I need the biaxial strain in the (001) plane at which CaHBr (P4/nmm) has a band gap of 3.781 eV, with a tolerance of 0.010 eV. To find it I ran PBE+D3(BJ) calculations in VASP at several settings. I can run the calculation at -1, 0, +1 and +2 % and at no other setting.

Starting point: +2 %, with a result of 3.710 eV. I began at one end of the available settings. The value was too low, so the only settings left to try were on one side, and I continued with +1 %. It gave 3.777 eV. This is close enough to the target of 3.781 eV, and the search ends after two runs.